The target is a minimum direct gap of 2.0 eV ± 0.1 eV. Among 9 crystals of two elements, candidates are calculated one by one using PBE+U (Quantum ESPRESSO).

Previously calculated mean nearest-neighbour distances for all candidates are as follows.

```
candidate    structure  mean nearest-neighbour distance (Å)
ZnO          rock salt                                 2.17
TiO2          I4_1/amd                                 1.95
TiO2            rutile                                 1.97
TiO2            P3_121                                 1.83
TiO2            P6_222                                 1.83
ZnO           wurtzite                                 2.00
CdSe       zinc blende                                 2.69
ZnO        zinc blende                                 2.01
ZnSe       zinc blende                                 2.49
```

Among crystals of two elements, previous calculations indicate that those with a larger mean nearest-neighbour distance mostly have a smaller minimum direct gap, which is used to select the next candidate.

The search starts with TiO2 (P6_222): 3.6 eV. Since the result is too high, the next candidate has a larger mean nearest-neighbour distance. ZnO (rock salt), with 2.17 Å, gives 2.0 eV. This is the crystal that was sought, and the search ends.